Which of 11 crystals that contain sulfur has a static permittivity of 10.4, within 0.1? The static permittivity is calculated for one candidate at a time with r2SCAN in the unnamed code.

The band gaps of the candidates come from earlier calculations. They are as follows.

```
candidate          band gap (eV)
Mg3ZnS4 (P-43m)            3.578
SrS (rock salt)            2.922
ZnCd3Se2S2 (Cmm2)          1.365
Cu2SiS3 (Cmc2_1)           1.538
Li2BeSnS4 (I-4)            3.036
BeCu2SiSeS3 (Cm)           1.588
CsInS2 (I4/mcm)            2.657
BeAg2SnS4 (I-4)            1.411
ScCuS2 (I-42d)             1.287
In2TeS2 (I4_1md)           1.989
SnS2 (Fd-3m)               1.541
```

Within crystals that contain sulfur, the static permittivity is mostly lower where the band gap is larger. Earlier results show this trend. It guides which candidate comes next.

Starting with Li2BeSnS4 gives 7.5. Below the target. The search turns to BeCu2SiSeS3, whose band gap is 1.588 eV, a smaller value. Its result is 8.9. The result is below the target. The next candidate should have a smaller band gap. ScCuS2, at 1.287 eV, gives 10.3. The search ends with this crystal, after three runs. Its result is within the tolerance.